Volume per atom of Al4SbAs3 (Cm) as a function of biaxial strain in the (010) plane

The question addressed here is at which biaxial strain in the (010) plane the volume per atom of Al4SbAs3 (Cm) comes to 24.884 Å³, allowing a deviation of 0.080 Å³. Calculations with PBEsol, run in VASP, are used to answer it. Runs can be carried out at 0, +1.5, +3 and +4.5 % and at no other settings.

The first run, at 0 %, gives 24.416 Å³. The result up to here was too low. Given that stretching a crystal usually gives it more volume, the appropriate next setting was +3 %, and it gave 25.473 Å³. Drawing a straight line through the two most recent results puts the target at about +1.3 %. The closest setting that can be used is +1.5 %, which gives 24.929 Å³. With this the search was complete, since the result is within the tolerance.